Which of these 10 crystals that contain carbon has an effective electron mass of 0.53 mₑ, within 0.02 mₑ? The effective electron mass is calculated with GLLB-SC in GPAW 26.7.0, one candidate at a time. The structures used here come from an earlier relaxation with PBEsol.

The table below lists the minimum direct gap of each candidate, taken from earlier calculations.

```json
[
  {"candidate": "CdCO3 (R-3c)", "minimum direct gap (eV)": 5.99},
  {"candidate": "ZrSi2C3 (P6_3mc)", "minimum direct gap (eV)": 1.52},
  {"candidate": "SiGe5C6 (P31m)", "minimum direct gap (eV)": 1.21},
  {"candidate": "NaCNO (R3m)", "minimum direct gap (eV)": 8.36},
  {"candidate": "Si5SnC6 (Cm)", "minimum direct gap (eV)": 2.19},
  {"candidate": "Si5PbC6 (Cm)", "minimum direct gap (eV)": 1.90},
  {"candidate": "Si5SnC6 (P3m1)", "minimum direct gap (eV)": 3.21},
  {"candidate": "CO2 (Ima2)", "minimum direct gap (eV)": 10.93},
  {"candidate": "PbCO3 (Pnma)", "minimum direct gap (eV)": 5.75},
  {"candidate": "MgAl2C2 (P-3m1)", "minimum direct gap (eV)": 4.39}
]
```

As a guide, earlier results show that crystals that contain carbon with a larger minimum direct gap mostly have a larger effective electron mass.

The search starts with Si5PbC6, which gives 0.33 mₑ. Too low. Moving to a larger minimum direct gap, the next choice is MgAl2C2 (4.39 eV), which yields 0.39 mₑ. A straight line through the last two results puts the target at a minimum direct gap of about 10.20 eV. Of the candidates left, CO2 comes nearest, at 10.93 eV, and gives 1.17 mₑ. A linear estimate from the last two results points to a minimum direct gap of about 5.56 eV. PbCO3, at 5.75 eV, is the nearest of those left, and its result is 0.73 mₑ. After four runs, the search ends without a match. The results so far and the rule that guided the search point to a minimum direct gap between 4.39 eV and 5.75 eV, but none of the untried candidates falls in that range. The closest result was that of MgAl2C2, at 0.39 mₑ.